**Adjusting biaxial strain in the (001) plane to reach a set mean nearest-neighbour distance for HfTeF2 (P4/mmm)**

Objective: a mean nearest-neighbour distance of 2.193 Å ± 0.003 Å for HfTeF2 (P4/mmm), reached by adjusting the biaxial strain in the (001) plane. Method: PBEsol, run in VASP. The available settings are limited to -2, -1, 0, +1 and +2 %, and no runs are possible in between.

The first run, at -1 %, gives 2.208 Å.

Status: the value is too high. It is known that stretching a crystal usually moves its atoms apart. Setting -2 % lies on the side this indicates, and its result is 2.194 Å.

The search ends here, since the result is close enough to the target. Total: two runs.